Searching over the strain along [010] under uniaxial stress for a chosen volume per atom of NiPtSi2 (Pmc2_1)

To find the strain along [010] under uniaxial stress at which the volume per atom of NiPtSi2 (Pmc2_1) comes to 13.808 Å³ (within 0.009 Å³), I ran PBE calculations in SIESTA. Settings other than -2, -1, 0, +1 and +2 % could not be run, so only those values are covered.

First try: 0 %, which gives 13.857 Å³. Here the physics helps: stretching a crystal usually gives it more volume. With the current value too high, the search moves to −2 %, giving 13.768 Å³. Based on a straight line through the previous two runs, about −1.1 % should do it. Running at −1 %, the nearest option, gives 13.812 Å³. That is within tolerance of the target, so the search stops here.